The goal is a volume per atom of 9.64 Å³ for GaN (zinc blende), within 0.10 Å³. The setting varied is the pressure. Calculations use PBEsol in the unnamed plane-wave code. Runs are possible only at the following settings: -2, -1, 0, 1.8, 4.2, 9, 18, 30, 45 and 60 GPa.

The first run is at 30 GPa. It gives 10.07 Å³. The value so far is too high. Since pressure lowers the volume per atom, the next setting is taken from the side this points to. That setting is 45 GPa. It gives 9.63 Å³.

The target of 9.64 Å³ is reached within the tolerance. The search stops after two runs. An interpolation between the runs puts the exact value of 9.64 Å³ at about 44.66 GPa.